Here the pressure serves as the setting to be tuned. The goal is a mean nearest-neighbour distance of 1.9741 Å for AlGaIn2O6 (P-6m2), within 0.0020 Å, as calculated with RPBE in GPAW 26.7.0. Each calculation must use one of the settings 0, 3, 6 and 9 GPa. Settings outside this list are not available.

At 0 GPa, the result is 2.0069 Å. It is known that pressure usually brings the atoms closer together. With the current value too high, this fixes the side on which the next setting lies. The run at 6 GPa gave 1.9841 Å.

A linear estimate from the last two results points to about 8.6 GPa. The run at 9 GPa, the closest available setting, gives 1.9740 Å. This value is within the tolerance. The search ends after three runs.